### Adjusting strain along [1-100] under uniaxial stress to reach a target minimum direct gap in GaS (R-3m)

The aim is to find the strain along [1-100] under uniaxial stress that brings the minimum direct gap of GaS (R-3m) to 1.41 eV, within a tolerance of 0.01 eV. The calculations are carried out with rev-vdW-DF2 in VASP. Structural relaxation was carried out separately, with PBE+D3(BJ), before the present calculations. Calculations could be carried out only at the following settings: -3, -2, -1 and 0 %.

Starting at 0 %, the calculation yielded 1.33 eV. Since the first run already sat at the end of the range and fell short of the target, the only settings left to test are on the opposite side. Setting −1 % was taken next and gave 1.41 eV. The target is thus met within the tolerance, and the search concludes.